**The uniaxial stress of TiNb2WO8 (Cm) as a function of the strain along [001] under uniaxial stress**

Calculations with PBEsol in the unnamed plane-wave code are used to find a strain along [001] under uniaxial stress for TiNb2WO8 (Cm). At that setting, the uniaxial stress should equal −2.005 GPa within 0.300 GPa. Only the settings -1.5, -0.75, +0.75 and +1.5 % can be computed. Values between them are not available.

We begin at +0.75 %. The result is 0.927 GPa.
So far the result is too high. It is known that more stretching needs more tensile stress. The search therefore moves to −1.5 %. The value there is −3.363 GPa.
On a linear estimate, the target lies at about −0.79 %. The nearest setting we can use is −0.75 %. There the value is −1.839 GPa.
This is within the tolerance. No further run is needed.